## Finding the right pressure for a chosen mean nearest-neighbour distance in NiRu2SiGe2 (P3m1)

The question here is which pressure brings the mean nearest-neighbour distance of NiRu2SiGe2 (P3m1) to 2.476 Å, within 0.002 Å. We answer it with PET-OMAD-S calculations in UPET 0.3.1. Runs are possible at 0, 3, 6, 9 and 12 GPa, and at no other settings.

At 0 GPa, the first calculation comes out at 2.496 Å. Physics gives a clear hint here, since pressure usually brings the atoms closer together. As the value so far is too high, the next step is 3 GPa, which yields 2.486 Å. The last two runs, joined by a straight line, reach the target at roughly 6.0 GPa. So the next run is at 6 GPa, the nearest setting available, giving 2.477 Å. That is close enough, and the search ends.